### Screening crystals that contain sulfur for a target minimum direct gap

The question is which of 11 crystals that contain sulfur reaches a minimum direct gap of 2.40 eV, within 0.10 eV. Each candidate is calculated in turn, with SCAN+rVV10 in VASP. For each candidate, earlier calculations provide the formation energy. These values are listed below.

| candidate | formation energy (eV/atom) |
|---|---|
| YInSeS (R3m) | -1.56 |
| HgSnS2 (P3m1) | -0.33 |
| Cd2HgSeS2 (Imm2) | -0.56 |
| SiS2 (I-42d) | -0.81 |
| Al3CuP2S2 (P-4m2) | -0.86 |
| MgAu2SiSe3S (Cm) | -0.47 |
| PdSnS (Pca2_1) | -0.62 |
| HgPtS2 (P3m1) | -0.41 |
| Li2CuPS4 (I-4) | -0.91 |
| ScSiS3 (P-31m) | -1.46 |
| Be2SeS (P-4m2) | -1.11 |

Earlier results for crystals that contain sulfur show a trend. Those with a higher formation energy mostly have a smaller minimum direct gap. This guides the choice of candidates.

Start with MgAu2SiSe3S. The run gives 0.77 eV. Too low. So the next candidate has a lower formation energy. This is Be2SeS, at -1.11 eV/atom. Result: 3.15 eV. A straight line through the last two results puts the target at a formation energy of about -0.91 eV/atom. Of the candidates left, Li2CuPS4 comes nearest with -0.91 eV/atom, and it gives 2.47 eV. It meets the target of 2.40 eV within the tolerance. The search stops after three runs.